Biaxial strain in the (001) plane required for a target density in CoNiSi2 (Pmc2_1)

Calculations with PBEsol in SIESTA are used to find the biaxial strain in the (001) plane at which CoNiSi2 (Pmc2_1) has a density of 6.232 g/cm³, within 0.007 g/cm³. No settings other than -1, -0.5, 0, +0.5 and +1 % can be used for runs.

The initial calculation is performed at 0 % and yields 6.201 g/cm³. The value obtained so far is too low. Since stretching a crystal usually lowers its density, -1 % was run next, and 6.266 g/cm³ was obtained. A straight line through the last two runs reaches the target at about -0.48 %. The nearest available setting, -0.5 %, gives 6.235 g/cm³. This is within the tolerance, and the search ends after three runs.